**Adjusting share of O replaced by S to reach a target formation energy for ZnPt3O6 (Cmmm)**

At which share of O replaced by S does the formation energy of ZnPt3O6 (Cmmm) reach -0.3422 eV/atom, within 0.0020 eV/atom? I answer this with SevenNet-0 calculations in SevenNet. The available settings are 0, 16.7, 66.7, 83.3 and 100 %. I cannot run the calculation at any other value.

My first run is at 16.7 % and gives -0.5436 eV/atom.
The value is below the target. With a single run I cannot tell which direction raises it, so I try 83.3 % next and get -0.3375 eV/atom.
Since the target falls between the values at 16.7 % and 83.3 %, I try 66.7 % next and get -0.3432 eV/atom.
The value is within the tolerance, which completes the search in three runs.
If I interpolate between the runs, exactly -0.3422 eV/atom corresponds to roughly 69.6 %.